At which biaxial strain in the (0001) plane does the mean nearest-neighbour distance of ZrTiS4 (P-3m1) reach 2.5139 Å, within 0.0020 Å? We answer this with r2SCAN+D3(BJ) calculations in VASP 6.6.1. The accessible settings are restricted to -2.4, -1.2, 0, +1.2 and +2.4 %.

A first calculation at 0 % yields 2.4940 Å.

With the value too low, the next step follows from physics: stretching a crystal usually moves its atoms apart. Hence +2.4 %, giving 2.5135 Å.

This is within tolerance of the target, and no further runs are needed.